This section looks for the strain along [010] under uniaxial stress that brings the volume per atom of MgZnF4 (Cmmm) to 11.24 Å³ within 0.01 Å³. Each run is a PET-MAD-S 1.6 calculation in UPET. The settings we are able to run are -1.6, -0.8, 0, +0.8 and +1.6 %, and no others.

The first run, at 0 %, gives 11.18 Å³.

We know that stretching a crystal usually gives it more volume. With the current value too low, that points towards +1.6 %, and the run there gives 11.30 Å³.

Drawing a straight line through the last two results, the target lies near +0.80 %. The nearest available setting, +0.8 %, gives 11.24 Å³.

That falls within the tolerance, so the search is finished.